**Finding the right pressure for a chosen mean nearest-neighbour distance in Al2Ga2B3As7 (I-4m2)**

We look for the pressure that gives Al2Ga2B3As7 (I-4m2) a mean nearest-neighbour distance of 2.23 Å, within 0.01 Å. Each run is a PET-OMat-S calculation in UPET. Runs were possible at a fixed set of settings only. These were 0, 2.5, 5 and 10 GPa.

We start at 0 GPa. The result is 2.27 Å. The current value is too high. Here the physics helps, since pressure usually brings the atoms closer together. The next setting is therefore 5 GPa. It gives 2.23 Å. That meets the target of 2.23 Å, so the search is over.